This entry documents a search among 8 crystals that contain indium for a band gap of 2.1 eV (tolerance 0.1 eV), evaluating candidates individually with PBE in ABINIT. Before the present calculations, each structure was relaxed with LDA. The mean atomic mass, known for all candidates, is given in the table below.

```
candidate	mean atomic mass (u)
YInN2 (P3m1)	57.94
Al2Ga2InP5 (Imm2)	46.31
Al2InSb2As (I-4m2)	81.20
GaInAg2Te4 (I-4)	113.84
Ga5InSbAs5 (P3m1)	79.98
ScInSe3 (P6_3/mmc)	79.34
AlGa2InSb4 (Cm)	96.04
ZnAlInO4 (R3m)	38.74
```

Among crystals that contain indium, a higher mean atomic mass has mostly gone with a smaller band gap in earlier results, and the search uses this as a guide.

1. The first candidate is Ga5InSbAs5, with a band gap of 0.0 eV.
2. Too low, so the search moves to a lower mean atomic mass. ZnAlInO4, with 38.74 u, gives 2.1 eV.

The result is close enough to 2.1 eV, so this is the crystal that was looked for. The search took two runs.